# Worked solution: matching the lattice parameter a of AlInSbAs (R3m) by choice of pressure

I search for the pressure at which the lattice parameter a of AlInSbAs (R3m) comes to 4.3893 Å, accepting a deviation of 0.0030 Å. Each run is a PBE calculation in VASP 6.6.1. For the calculations, I am limited to 0, 0.5, 1 and 2 GPa.

I start at 0 GPa, which gives 4.3949 Å. So far the value is too high. From physics, pressure usually shortens the lattice parameters. I therefore continue with 1 GPa, and the result is 4.3658 Å. I choose 0.5 GPa, which lies between 0 GPa and 1 GPa, because the target lies between their results. This gives 4.3800 Å. Since 0 GPa and 0.5 GPa are adjacent settings whose results straddle the target of 4.3893 Å, and both fall outside the tolerance, no setting succeeds. I report 0 GPa as the closest, with 4.3949 Å, and an interpolated estimate of about 0.19 GPa.

Here is the full list of runs, kept in the order I ran them.

| pressure (GPa) | a (Å) |
|---|---|
| 0 | 4.3949 |
| 1 | 4.3658 |
| 0.5 | 4.3800 |